A target entropy at 298 K among crystals of two elements

Suppose we want a crystal with an entropy at 298 K of 30 J/(K·mol of atoms), give or take 1 J/(K·mol of atoms), among 8 crystals of two elements. We calculate the entropy at 298 K of the candidates one by one with PET-OMAD-S, using UPET.

For each candidate, the mean nearest-neighbour distance is known from previous calculations. These values are collected here.

<table>
<tr><th>candidate</th><th>structure</th><th>mean nearest-neighbour distance (Å)</th></tr>
<tr><td>Na3Sb</td><td>P6_3/mmc</td><td>3.1058</td></tr>
<tr><td>LaNi2</td><td>cubic Laves</td><td>2.7048</td></tr>
<tr><td>Mn3Fe</td><td>Cu3Au type</td><td>2.4360</td></tr>
<tr><td>BAs</td><td>zinc blende</td><td>2.0689</td></tr>
<tr><td>GaPd</td><td>P2_13</td><td>2.5398</td></tr>
<tr><td>BN</td><td>zinc blende</td><td>1.5608</td></tr>
<tr><td>NbN</td><td>I4_1md</td><td>2.2117</td></tr>
<tr><td>InP</td><td>wurtzite</td><td>2.5442</td></tr>
</table>

To choose among the candidates, we relied on a trend seen in earlier results for crystals of two elements: a larger mean nearest-neighbour distance mostly goes with a higher entropy at 298 K.

We begin the search with Na3Sb and obtain an entropy at 298 K of 42 J/(K·mol of atoms).

Since we are above the target, we look for a smaller mean nearest-neighbour distance. For LaNi2 it is 2.7048 Å, and the result is 39 J/(K·mol of atoms).

That is too high. The next candidate should have a smaller mean nearest-neighbour distance, so we choose Mn3Fe, with 2.4360 Å, and obtain 27 J/(K·mol of atoms).

A straight line through the last two results puts the target at a mean nearest-neighbour distance of about 2.5032 Å. Of the candidates left, GaPd comes nearest, with 2.5398 Å, and it gives 37 J/(K·mol of atoms).

In all, four runs were made. Read together with the rule behind the search, their results put the mean nearest-neighbour distance of the wanted crystal between 2.4360 Å and 2.5398 Å. No remaining candidate has a mean nearest-neighbour distance in that range, so the search ends without a result. The closest was Mn3Fe, at 27 J/(K·mol of atoms).